**Tuning the volume per atom of Ga3AsP2 (Cc) by share of Ga replaced by In**

Calculations with PBEsol in the unnamed plane-wave code are used to find the share of Ga replaced by In at which Ga3AsP2 (Cc) attains a volume per atom of 26.1 Å³, to within 0.3 Å³. Calculations are available only at the settings 0, 33.3, 66.7, 83.3 and 100 %.

The first run, at 66.7 %, gives 24.3 Å³.

This value is too low, and a single run does not show which direction to take, so a second run is made at 0 %. It gives 20.9 Å³.

The direction was wrong. A run on the other side, at 83.3 %, yields 25.3 Å³.

The last two runs, joined by a straight line, point to roughly 98 %. At 100 %, the closest setting that can be used, the result is 26.3 Å³.

This satisfies the tolerance, which concludes the search.